**Search among crystals of space group I4/mmm that contain carbon for a target mean nearest-neighbour distance**

A mean nearest-neighbour distance of 2.15 Å, to within 0.04 Å, is the aim of a search among 11 crystals of space group I4/mmm that contain carbon. Candidates are calculated one at a time with r2SCAN in VASP 6.6.1.

Each candidate is listed below with its mean atomic mass, known in advance.

```
candidate   mean atomic mass (u)
ZrTa2C3                       82
TiTa2Mo2C5                    66
SrC2                          37
MgC2                          16
Cd4CCl4                       67
Nb2CN                         53
Pb4CI4                       150
LaC2                          54
Zr2BC2                        43
Ca4CCl4                       35
TiRu2CN2                      48
```

Earlier results for crystals of space group I4/mmm that contain carbon show that a higher mean atomic mass mostly goes with a larger mean nearest-neighbour distance. This is used to guide the choice.

1. A mean nearest-neighbour distance of 2.07 Å is obtained for the first candidate, TiRu2CN2.
2. As the value is too low, LaC2 is calculated next, its mean atomic mass being higher at 54 u. The result is 1.74 Å.
3. Against the rule of thumb, the result for LaC2 lies further from the target, so other factors besides the mean atomic mass must play a role. The search continues. As the value is too low, ZrTa2C3 is calculated next, its mean atomic mass being higher at 82 u. The result is 2.24 Å.
4. Linear estimation from the last two results gives a mean atomic mass of about 77 u. The nearest remaining candidate, Cd4CCl4 (67 u), is calculated and gives 2.59 Å.
5. With Cd4CCl4, the search moves away from the target despite the rule of thumb, indicating that the mean atomic mass is not all that counts. Further candidates are considered. Since the target has been exceeded, TiTa2Mo2C5 is chosen for its lower mean atomic mass of 66 u, and it gives 2.15 Å.

With this result, the search is concluded. This crystal meets the target.